This search looks for the pressure that brings the elastic constant C11 of C (diamond) to 959.8 GPa, to within 3.0 GPa, using PET-OMAD-S calculations in UPET 0.3.1. Runs are available only at the following settings: 0, 4, 8 and 12 GPa.

The initial run is made at 4 GPa and gives 981.1 GPa. The result lies above the target. To find the direction, a second run at 12 GPa is needed, and it gives 1024.8 GPa.

A straight line through the last two runs reaches the target at about 0.1 GPa. The nearest available setting is 0 GPa, which gives 960.4 GPa. This value is close enough to the target, and the search stops here.